The goal was to find, among 10 films with (11-20) faces that contain arsenic, a crystal with an electron affinity of 3.936 eV, give or take 0.030 eV. Candidates were calculated one by one with PBEsol in CP2K.

Previous calculations supplied the starting point, namely the band gap of each candidate, listed here.

| candidate | crystal structure | film | band gap (eV) |
|---|---|---|---|
| AlAs(11-20) | wurtzite | 4.0 Å | 1.97 |
| Al2Ga2InAs5(11-20) | R3m | 8.1 Å | 0.95 |
| In2SbAs(11-20) | P3m1 | 8.9 Å | 0.96 |
| GaInAsP(11-20) | – | 8 Å, As at the surface | 1.38 |
| Al2GaAs2P(11-20) | P3m1 | 4.0 Å | 1.83 |
| In2B2AsP3(11-20) | – | 7 Å, As at the surface | 0.54 |
| AlB2AsP2(11-20) | P3m1 | 6.7 Å | 0.25 |
| AlInSbAs(11-20) | R3m | 8.6 Å | 0.83 |
| GaInSbAs(11-20) | P3m1 | 8.6 Å | 0.96 |
| GaIn2SbAs2(11-20) | P3m1 | 8.6 Å | 0.83 |

Previous calculations on films with (11-20) faces that contain arsenic had shown a tendency for the electron affinity to be smaller when the band gap was larger. That tendency guided which candidate came next.

The search began with Al2GaAs2P(11-20), which gave 3.713 eV.

That was too low, so the next candidate had a smaller band gap: GaInAsP(11-20), with 1.38 eV. It gave 3.833 eV.

Too low, and the search moved to a smaller band gap, choosing In2SbAs(11-20) (0.96 eV), which gave 3.933 eV.

This crystal met the target, and the search ended there.